Candidates: 10 crystals that contain tungsten. Wanted: a volume per atom of 18.036 Å³, tolerance 0.200 Å³. The volume per atom is computed candidate by candidate with PBE+D3(BJ) in GPAW 26.7.0. Candidates and their known mean atomic mass:

<table>
<tr><th>candidate</th><th>mean atomic mass (u)</th></tr>
<tr><td>W3MoTe7Se (Pm)</td><td>135</td></tr>
<tr><td>ReWTe2Se2 (P3m1)</td><td>131</td></tr>
<tr><td>HfWSe4 (P-6m2)</td><td>113</td></tr>
<tr><td>W2SeS3 (P2_1/m)</td><td>90</td></tr>
<tr><td>TaW3Te2S6 (P-6m2)</td><td>98</td></tr>
<tr><td>TaWP2Cl2 (P-6m2)</td><td>83</td></tr>
<tr><td>W2Sn2SeS7 (P3m1)</td><td>76</td></tr>
<tr><td>W4As3Te2Cl3 (Pm)</td><td>110</td></tr>
<tr><td>V2WMoS8 (P3m1)</td><td>53</td></tr>
<tr><td>W2TeS3 (P3m1)</td><td>99</td></tr>
</table>

For crystals that contain tungsten, earlier results link mean atomic mass and volume per atom. A higher mean atomic mass mostly means a larger volume per atom. The next candidate is chosen on that basis. W3MoTe7Se is calculated first. It gives 23.848 Å³. The value is too high, so the search moves to a lower mean atomic mass. TaWP2Cl2 has 83 u, and its result is 17.321 Å³. Drawing a straight line through the last two results gives a mean atomic mass of about 89 u. W2SeS3, at 90 u, is the nearest candidate left. Its result is 18.044 Å³. This crystal fits. The search is complete after three runs.